Using UPET with PET-OMat-S, we determined which biaxial strain in the (100) plane brings the mean nearest-neighbour distance of W5Mo (C2/m) to 2.784 Å, allowing a deviation of 0.002 Å. Runs are available at 0, +1.2, +2.4 and +3.6 % and at no other settings.

The initial setting of 0 % results in 2.754 Å.
The current value is too low. As stretching a crystal usually moves its atoms apart, the appropriate next setting is +2.4 %, and this yields 2.783 Å.
With the target of 2.784 Å now matched within the tolerance, the search ends after two runs.